Tuning the density of BaSrTi2O6 (P4/mmm) by pressure

The question is which pressure brings the density of BaSrTi2O6 (P4/mmm) to 5.66 g/cm³, within 0.02 g/cm³. It is answered with rigid-ion Morse in LAMMPS. Values are available at 0, 3, 6 and 12 GPa. Other settings have no entries.

We start at 0 GPa. This gives 5.56 g/cm³. Because pressure raises the density, a value that is too low calls for a move to 3 GPa. The run with 3 GPa gives 5.66 g/cm³. This is close enough to 5.66 g/cm³. The search is complete.